There are 14 films that contain sulfur to choose from. We look for one with a minimum direct gap of 1.1 eV, within 0.1 eV. The minimum direct gap is calculated with PBEsol in the unnamed plane-wave code, one candidate at a time.

For each candidate, the mean nearest-neighbour distance is already known from previous calculations. The table collects them.

| candidate | crystal structure | film | mean nearest-neighbour distance (Å) |
|---|---|---|---|
| In2CuAgS4(100) | I-4 | 8.4 Å | 2.3170 |
| CdHgTeS(11-20) | R3m | 8.7 Å | 2.5512 |
| ZnHgSeS(11-20) | P3m1 | 6.1 Å | 2.3824 |
| Mg2Zn4Te3S3(010) | Cm | 18.5 Å | 2.4017 |
| GeSnSeS(11-20) | R3m | 4.0 Å | 2.5137 |
| MgCdHg3S5(100) | Imm2 | 8.3 Å | 2.4563 |
| TaInSe2S2(001) | P2_1/c | 12.7 Å | 2.4742 |
| InCdSbS(11-20) | R3m | 8.8 Å | 2.5790 |
| Zr3S2O4(100) | – | 8 Å, S at the surface | 2.1225 |
| AgGaS2(110) | I-42d | 6.0 Å | 2.2811 |
| Mg5Se2S3(010) | Cm | 6.1 Å | 2.4154 |
| Be4CdSe2S3(11-20) | R3m | 3.6 Å | 2.0729 |
| Si7S2O12(0001) | – | 13 Å, S at the surface | 1.6489 |
| Al2In2S5O(100) | C2 | 18.1 Å | 2.2231 |

We know something about films that contain sulfur from earlier results. When their mean nearest-neighbour distance rises, their minimum direct gap mostly falls. So a candidate with a larger mean nearest-neighbour distance likely has a smaller minimum direct gap.

GeSnSeS(11-20) is calculated first. Its minimum direct gap is 1.5 eV. We are above the target. Next is InCdSbS(11-20), with a larger mean nearest-neighbour distance of 2.5790 Å. Its result is 1.2 eV. This crystal meets the tolerance. The search ends after two runs.